### Finding the strain along [001] under uniaxial stress that gives ZnGeN2 (Pna2_1) a chosen minimum direct gap

Which strain along [001] under uniaxial stress gives ZnGeN2 (Pna2_1) a minimum direct gap of 3.337 eV, within 0.010 eV? To find out, we calculate the minimum direct gap with HSE06 in VASP 6.6.1 at several settings. We did not relax the structures with the same method: that step had already been done with r2SCAN. We can carry out runs at -1, 0, +1 and +2 % and at no other settings.

At 0 %, the starting point, the result is 3.258 eV. Too low, then. One point says nothing about direction, so we add a run at +1 % and obtain 3.171 eV.

A straight line through the last two runs reaches the target at about -0.9 %. The nearest setting available is -1 %, which gives 3.338 eV. This meets the tolerance, and no further runs are needed.

For reference, every run from the steps above is collected in the following table, in the order in which it was made.

\begin{tabular}{lr}
\hline
strain (\%) & minimum direct gap (eV) \\
\hline
0 & 3.258 \\
1 & 3.171 \\
-1 & 3.338 \\
\hline
\end{tabular}